Identifying, among crystals that contain calcium, a crystal with a specified elastic constant C33

Among 10 crystals that contain calcium, a crystal is sought with an elastic constant C33 of 95.71 GPa, within a tolerance of 7.00 GPa. The elastic constant C33 of each candidate is calculated in turn with r2SCAN, using VASP 6.6.1.

The formation energy of each candidate is known from earlier calculations and is listed below.

```
candidate           formation energy (eV/atom)
CaCdO2 (P4/mmm)                        -2.2705
Ca2InAgSe4 (I-42m)                     -1.2469
CaCd2Sb2 (P-3m1)                       -0.5869
BaCaZr2O6 (P4/mmm)                     -3.5540
SrCaO2 (P4/mmm)                        -3.0770
CaAs2C (R-3m)                           0.1025
CaCd2P2 (P-3m1)                        -0.7065
CaMg2N2 (P-3m1)                        -1.0259
Ca3MgC4N8 (R-3m)                       -0.9945
CaTeO4 (I4_1/a)                        -1.9641
```

For crystals that contain calcium, earlier results suggest that a higher formation energy usually accompanies a lower elastic constant C33, and the candidates are chosen with this in mind.

CaMg2N2 is calculated first and gives 193.33 GPa. This result is too high, so a crystal with a higher formation energy is taken next: CaAs2C, with a formation energy of 0.1025 eV/atom. It gives 71.88 GPa. Being too low, this value points to a crystal with a lower formation energy. CaCd2Sb2, with -0.5869 eV/atom, is calculated next and gives 72.27 GPa. This result is too low, so a crystal with a lower formation energy is taken next: Ca3MgC4N8, with a formation energy of -0.9945 eV/atom. It gives 242.37 GPa. Drawing a straight line through the two most recent results, the target corresponds to a formation energy of approximately -0.6431 eV/atom. The closest remaining candidate is CaCd2P2, at -0.7065 eV/atom, which gives 98.36 GPa. Accordingly, this is the crystal that was looked for, and no further candidates need be examined.